The question considered here is at which strain along [0001] under uniaxial stress the volume per atom of Cd8Te5S3 (P3m1) reaches 30.60 Å³, to within 0.02 Å³. It is answered by calculations with Stillinger-Weber in LAMMPS. It should be understood that results can be obtained solely at -1, 0, +1 and +2 %.

The initial run is made at 0 %. It gives 30.32 Å³. The next run uses +1 % and gives 30.47 Å³. This setting was chosen because the value so far was too low, and stretching a crystal usually gives it more volume. According to a straight line through the last two points, the target lies at about +1.9 %. Of the available settings, +2 % is nearest. It yields 30.61 Å³. The deviation from the target is within the tolerance, and the search ends here.